A crystal with a chosen Debye temperature among crystals that contain sulfur

Task: among 11 crystals that contain sulfur, find one with a Debye temperature of 330 K, within 7 K. Method: SevenNet-l3i5. Program: SevenNet. One candidate per run. Known values of mean nearest-neighbour distance from earlier calculations are given in the table for each candidate.

| candidate | structure | mean nearest-neighbour distance (Å) |
|---|---|---|
| Si2Te3S | C2 | 2.36 |
| Cd3CS | Pmmm | 2.41 |
| NbCu3SeS3 | R3m | 2.35 |
| Li4ZrS3O | Cmc2_1 | 2.18 |
| MgAg2SnS4 | Ama2 | 2.47 |
| TlBiSeS | P4/mmm | 2.98 |
| Sr2MgB2S6 | C2/m | 2.10 |
| Sr2PtSO6 | C2/m | 1.90 |
| Zr2Si2SO7 | Cm | 1.76 |
| Hg7SeS6 | R3m | 2.61 |
| ZnCd5Se5S | Pm | 2.60 |

Earlier data on crystals that contain sulfur: mean nearest-neighbour distance and Debye temperature mostly move in opposite directions. So a larger mean nearest-neighbour distance points to a lower Debye temperature. This guides the selection.

Run 1 is for Cd3CS. It gives 165 K.

Too low. So the next candidate has a smaller mean nearest-neighbour distance. This is Sr2PtSO6, at 1.90 Å. Result: 325 K.

It matches 330 K within the tolerance. The search ends with this crystal.